I look for the share of In replaced by Ga at which the in-plane Young's modulus of InSe (single layer) comes to 71.7 N/m, within 1.0 N/m, using PBEsol in the unnamed code. The available settings are 0, 25, 50, 75 and 100 %, and I have no runs between them.

My first run is at 75 % and yields 64.0 N/m. That is too low, and from one run I cannot tell which way to go, so I make a second run at 100 %. It gives 71.8 N/m. With this, the search is done. The result is within the tolerance, and it took two runs. Exactly 71.7 N/m would correspond to about 99.7 %, interpolated between the runs.